Which of 12 crystals of space group Cm that contain sulfur has a density of 7.99 g/cm³, within 0.10 g/cm³? We calculate the density candidate by candidate with rVV10 in the unnamed plane-wave code.

The following table gives the known mean atomic mass of each candidate:

```
candidate      mean atomic mass (u)
WMo3Te5S3                       100
WMo3Se4S4                        76
Fe2P2Se3S3                       51
Ta4Te5S3                        121
W3Te5S                          136
Nb4Te5S3                         92
Sn4Se7S                          88
TiTeS                            69
GeSb2Te3S                       104
Ge2SnSb6Te9S3                   107
AlGa2Ag3Se3S3                    69
NbW2S6                           73
```

Among crystals of space group Cm that contain sulfur, a higher mean atomic mass mostly goes with a higher density, according to earlier results. We use this to pick the next candidate.

We begin with NbW2S6 and find 6.37 g/cm³.

Since the result is too low, we go to a higher mean atomic mass: WMo3Te5S3, at 100 u, gives 7.08 g/cm³.

From a linear estimate through the last two points, the target lies at a mean atomic mass of about 135 u. W3Te5S, at 136 u, comes closest and returns 8.81 g/cm³.

A straight line through the last two results puts the target at a mean atomic mass of about 119 u. Among the remaining candidates Ta4Te5S3 comes nearest (121 u), and it gives 7.95 g/cm³.

The target is met by Ta4Te5S3, with 7.95 g/cm³. In total we use four runs.